This section describes a search for the biaxial strain in the (001) plane at which the calculated mean nearest-neighbour distance of Li4Nb4SO7 (Cm) equals 2.1061 Å within 0.0008 Å. All runs used CHGNet 0.3.0 as implemented in the chgnet package. Runs are available at 0, +0.75, +1.5 and +2.25 % and at no other settings.

Starting at +2.25 %, we obtain 2.0991 Å.

Since the first run was made at an extreme setting and the value obtained was too low, the remaining settings all lie on one side. Of these, +1.5 % is the next, and it gives 2.1063 Å.

As this falls within the tolerance, the search stops, having taken two runs in total.